## Nb3Sb (Pm-3n): the strain along [001] under uniaxial stress needed for a wanted density

At which strain along [001] under uniaxial stress does the density of Nb3Sb (Pm-3n) reach 8.861 g/cm³, within 0.005 g/cm³? I answer this with PET-OMat-S calculations in UPET 0.3.1. I can run calculations only at the following settings: -1.6, -0.8, 0, +0.8 and +1.6 %.

Starting at 0 %, I get 8.838 g/cm³.
So far the result is too low. Because stretching a crystal usually lowers its density, the next run used −0.8 %. It gives 8.861 g/cm³.
This meets the target within the tolerance, which ends the search after two runs.